PET-OMat-S calculations in UPET are used to find the pressure at which Ni3Pt (Cu3Au type) has a maximum zone-centre phonon frequency without LO shift of 254.25 cm⁻¹, to within 1.00 cm⁻¹. Calculations can be done at 0, 2, 4, 6 and 8 GPa only.

Initial setting 4 GPa gives 265.88 cm⁻¹.
This is too high, but one point gives no direction. Trying 6 GPa, which gives 271.19 cm⁻¹.
A straight line through the last two runs reaches the target at about -0.4 GPa. Nearest available setting: 0 GPa, giving 254.74 cm⁻¹.
That is near enough to 254.25 cm⁻¹, so the search ends after three runs.

Runs, in the order made:

\begin{tabular}{lr}
\hline
pressure (GPa) & max. phonon at Γ, no LO shift (cm⁻¹) \\
\hline
4 & 265.88 \\
6 & 271.19 \\
0 & 254.74 \\
\hline
\end{tabular}